# Finding the biaxial strain in the (110) plane that gives GaP (zinc blende) the wanted maximum zone-centre phonon frequency without LO shift

The goal is a maximum zone-centre phonon frequency without LO shift of 348.9 cm⁻¹ for GaP (zinc blende), within 0.8 cm⁻¹. We vary the biaxial strain in the (110) plane and calculate each setting with PBEsol in VASP 6.6.1. We pick the answer from -1, 0, +1 and +2 %, because those are the only settings we can run.

At 0 %, the first calculation yields 356.9 cm⁻¹. This is too high, and one run does not show which way to go, so we try +2 % next. It gives 349.0 cm⁻¹. This lies within the tolerance, so the search stops here after two runs.